In this part we want to find the number of layers at which the minimum direct gap of AlCl3 (C2/m) reaches 6.00 eV, within 0.02 eV. To answer this we ran calculations with r2SCAN+rVV10 in VASP 6.6.1. The geometries were relaxed first, using PBE+D3(BJ), and then kept fixed for these calculations. Our choice was restricted to the settings we could actually run, which were 1, 2, 3 and 5 layers.

The first run, at 2 layers, gives 6.07 eV.

This is higher than we want, and we need a second point to see which way to go. At 1 layer we get 6.26 eV.

We went in the wrong direction there. Switching to the other side, at 3 layers, gives 5.99 eV.

This meets the target of 6.00 eV within the tolerance, which ends the search.